The aim of this part of the work was to locate the biaxial strain in the (010) plane for which the strain normal to the plane of ZrTiN2 (Cmmm) equals 0.7 % within a tolerance of 0.1 %. The calculations were carried out with PBEsol in Quantum ESPRESSO 7.5. Since runs are possible only at -1, -0.5, +0.5 and +1 %, the answer is restricted to these values.

Starting at -0.5 %, we obtain 0.3 %.
It is known that a crystal that is stretched in a plane usually gets thinner across it. As the current result was too low, this pointed to -1 % as the next setting, and the run there gave 0.7 %.
This value lies within the tolerance, so the search was complete after two runs.